The aim is to find, among 11 films with (010) faces, one with an ionisation energy of 6.72 eV, to within 0.09 eV. Candidates are calculated one after another with HSE06@PBE, using GPAW 26.7.0. The crystal structures were relaxed beforehand with PBE, a different method from the one used for these values. Earlier calculations give the following values of band gap for the candidates.

```
candidate           crystal structure                    film  band gap (eV)
Al2Ga2InAs2P3(010)                 Cm                   8.0 Å            2.0
Al2GaSb3(010)                    Imm2                  19.8 Å            1.1
Mg3Zn2O5(010)                    Immm                   8.6 Å            4.0
Zn4SeS3(010)                       Cm                   9.8 Å            3.2
ZrO2(010)                      P2_1/c                  10.5 Å            3.5
AlGa5As6(010)                      Cm                  18.3 Å            1.4
SiGe(010)                        Pmm2        13.9 Å, H-capped            1.6
Ga2SiGeO7(010)                     Cm                   8.1 Å            3.5
AlGa2SbPN(010)                      –  7 Å, Sb at the surface            2.2
ZnSiN2(010)                    Pna2_1                   6.3 Å            3.7
Si2Sn(010)                       Imm2        12.4 Å, H-capped            1.2
```

To choose among the candidates, we use what earlier results show for films with (010) faces: a larger band gap mostly comes with a higher ionisation energy.

We start with AlGa2SbPN(010). Its ionisation energy comes out as 5.56 eV.

Since the value lies below the target, we take Zn4SeS3(010), whose band gap is larger at 3.2 eV. Its result is 6.73 eV.

So this crystal meets the target 6.72 eV, and no further candidates need to be checked.